Calculations with PBEsol in VASP are used to find, among 11 crystals that contain rubidium, a crystal with a longitudinal speed of sound of 3.477 km/s, within 0.090 km/s. The candidates are treated one at a time. Values of the mean atomic mass, available beforehand for every candidate, are collected in the table below.

```
candidate   structure  mean atomic mass (u)
Rb2Mg2SbP        P4mm                 62.05
CsRbSnCl6       F-43m                 61.09
CsRb3Pd2C4         Cm                 65.02
CsRbSb2O6       Fm-3m                 55.79
RbLiSe         P4/nmm                 57.13
CsRb3Cl4        Pm-3m                 66.39
Cs2Rb2Br2O     I4/mmm                 87.51
CsRbNaYCl6      F-43m                 54.30
RbNa3Br4        Pm-3m                 59.26
RbNa3Li4O4         Pm                 20.52
CsRb3I2Br2       I4mm                100.37
```

Among crystals that contain rubidium, a higher mean atomic mass has generally been found to accompany a lower longitudinal speed of sound in earlier results. The selection of candidates is guided accordingly.

For CsRb3I2Br2, the first crystal considered, the longitudinal speed of sound comes out as 2.433 km/s.

This value is too low, so a crystal with a lower mean atomic mass is considered next: Cs2Rb2Br2O, whose mean atomic mass is 87.51 u. It gives 2.426 km/s.

The value obtained for Cs2Rb2Br2O moved in the wrong direction, indicating that the mean atomic mass is not all that governs the result. Since the result falls short of the target, the next candidate is chosen with a lower mean atomic mass. This is CsRb3Cl4, with a mean atomic mass of 66.39 u, and its calculation yields 2.970 km/s.

The straight line defined by the last two results reaches the target at a mean atomic mass of approximately 46.71 u. The next calculation is therefore made for CsRbNaYCl6, whose mean atomic mass of 54.30 u is closest, and gives 3.441 km/s.

With this result, the crystal sought has been found, the target of 3.477 km/s having been met after four runs.